The target is a Fermi velocity of 5.26 ×10⁵ m/s, with a tolerance of 0.20 ×10⁵ m/s, and the candidates are 13 crystals of three elements. Their Fermi velocity is calculated one by one with WC in GPAW. The crystal structures used here had been relaxed beforehand with PBE.

The following table gives the mean atomic mass of each candidate, which is known beforehand.

```
candidate     structure  mean atomic mass (u)
CuSbTe2             R3m                110.13
GeSnPb2            P3m1                151.44
NiIrSi     half-Heusler                 93.00
MnMoN2            P-6m2                 44.73
ZnCdTe2            R-3m                108.25
In2TeS             R-3m                 97.32
CoNiSi     half-Heusler                 48.57
NiPtSi     half-Heusler                 93.95
VMoN2             P-6m2                 43.73
ZnPbS2           P4/mmm                 84.17
Zr2BC              R-3m                 51.32
GaInBi2          P4/mmm                150.63
WMoN2            P4/mmm                 76.95
```

Earlier results suggest a useful rule for crystals of three elements: where the mean atomic mass is higher, the Fermi velocity is mostly higher as well. The search followed this rule in choosing candidates. As a starting point, In2TeS is calculated, giving a Fermi velocity of 6.85 ×10⁵ m/s. The value exceeds the target, and the search therefore moves to a lower mean atomic mass. For WMoN2, with a mean atomic mass of 76.95 u, the result is 5.20 ×10⁵ m/s. Since this lies within the tolerance, the crystal in question is the one sought, and the search stops after two runs.